Which biaxial strain in the (111) plane yields a strain normal to the plane of -1.11 % (within 0.20 %) for MnPtSn (half-Heusler)? We answer with PBEsol calculations in VASP 6.6.1. Only -2, -1, +1 and +2 % are available as settings for the runs.

A first run at -2 % returns 2.44 %. The current result is too high. We use the fact that a crystal that is stretched in a plane usually gets thinner across it and choose -1 % as the next setting. This run gives 1.22 %. The last two runs, joined by a straight line, reach the target near +0.9 %. The run at +1 %, the nearest setting, returns -1.19 %. This matches the target -1.11 % within the tolerance, so no further run is needed. The search uses three runs.